The maximum zone-centre phonon frequency without LO shift across crystals that contain lead and the search for a target value

We search 8 crystals that contain lead for a maximum zone-centre phonon frequency without LO shift of 483.4 cm⁻¹. The tolerance is 30.0 cm⁻¹. Candidates are calculated one at a time with MACE-MPA-0 in MACE 0.3.16. The following table lists the bulk modulus of the candidates. All values come from earlier calculations.

```
candidate   structure  bulk modulus (GPa)
BeAg2PbSe4        I-4                  48
Si4GePbN8          Pm                 141
CaPbC2O6          R-3                  65
CdPb4Te5         C2/m                  39
Ba2Hf3PbO9     P4/mmm                 166
SrHf2PbO6       Fm-3m                 171
VPbB2O6           R-3                  97
MgZnPb2Sb4        I-4                  41
```

For crystals that contain lead, bulk modulus and maximum zone-centre phonon frequency without LO shift tend to rise together. A higher bulk modulus mostly means a higher maximum zone-centre phonon frequency without LO shift. This trend steers the search.

We start with VPbB2O6. The result is 1081.8 cm⁻¹.

Above the target, so we move to a lower bulk modulus. MgZnPb2Sb4 (41 GPa) yields 263.5 cm⁻¹.

Drawing a straight line through the last two results gives about 56 GPa for the bulk modulus. Of those left, BeAg2PbSe4 (48 GPa) is nearest: 466.3 cm⁻¹.

That crystal meets the target of 483.4 cm⁻¹. The search ends after three runs.